This section follows a search among 12 crystals that contain arsenic for a Debye temperature of 425.6 K, within 9.0 K, in which the candidates are calculated one at a time with PET-MAD-S 1.6 in UPET. For each of the candidates, the mean nearest-neighbour distance has been determined in previous calculations. The values are as follows.

| candidate | mean nearest-neighbour distance (Å) |
|---|---|
| Ga6Sb4AsP (Cm) | 2.49 |
| Al3AsP2 (I-4m2) | 2.39 |
| In8AsP7 (Cm) | 2.56 |
| Na2AgAs (Cmcm) | 2.78 |
| VCdAsO6 (P-1) | 1.77 |
| In3As2P (Cmc2_1) | 2.59 |
| Cu3AsS4 (I-42m) | 2.27 |
| NbAs (I4_1md) | 2.62 |
| Al5Sb3As2 (R3m) | 2.55 |
| BeHgSn2As4 (I-4) | 2.42 |
| Al5As2P3 (I-4m2) | 2.40 |
| GaIn2Sb2As (Cm) | 2.59 |

Earlier results for crystals that contain arsenic show that those with a larger mean nearest-neighbour distance mostly have a lower Debye temperature. This guides the choice among the candidates. The first candidate is In8AsP7, whose Debye temperature comes out as 275.2 K. The value is below the target, and the next candidate is therefore Cu3AsS4, whose mean nearest-neighbour distance of 2.27 Å is smaller. Its result is 341.1 K. To raise the result, a crystal with a smaller mean nearest-neighbour distance is chosen, namely VCdAsO6 at 1.77 Å, and it yields 425.3 K. That agrees with 425.6 K within the tolerance, so this crystal is the one we were looking for.